Goal: a band gap of 1.4 eV, within 0.2 eV, among 9 crystals of space group Pmc2_1. Candidates are calculated singly with r2SCAN in VASP. All calculations start from structures that had been relaxed with PBE. Each candidate comes with its mean atomic mass, which is already known:

\begin{tabular}{lr}
\hline
candidate & mean atomic mass (u) \\
\hline
MgZnSn2O6 & 42.3 \\
KSiSn2P3 & 56.8 \\
Ga2FeCo & 63.6 \\
MgZnSi2O6 & 24.2 \\
CaF2 & 26.0 \\
PdRuSi2 & 65.9 \\
FeCoB2 & 34.1 \\
MgZnGe2O6 & 33.1 \\
Pd2SiGe & 78.4 \\
\hline
\end{tabular}

The choice of candidate rests on a trend from earlier results for crystals of space group Pmc2_1. Those with a higher mean atomic mass mostly show a smaller band gap.

1. We start with Ga2FeCo and obtain 0.0 eV.
2. Below the target: the next choice is MgZnSn2O6, with a lower mean atomic mass of 42.3 u, giving 2.0 eV.
3. The result is too high. With a higher mean atomic mass of 56.8 u, KSiSn2P3 is next and gives 1.3 eV.

That meets the tolerance. The search ends here after three runs.